# Setting the lattice parameter a of CaLiAlAg (F-43m) by variation of pressure

For CaLiAlAg (F-43m), the pressure is sought at which the lattice parameter a equals 6.66 Å to within 0.02 Å. The lattice parameter a is calculated with PBE using SIESTA. No settings other than 0, 2.5, 5, 7.5 and 10 GPa could be computed in this series.

The first run, at 0 GPa, gave 6.87 Å. The present result is too high, and because pressure usually shortens the lattice parameters, the appropriate side of the range is clear. The next run, at 5 GPa, returned 6.65 Å. This result falls within the accepted tolerance around the target of 6.66 Å. No further setting was tested. Interpolating between the runs, exactly 6.66 Å would be reached at about 4.77 GPa.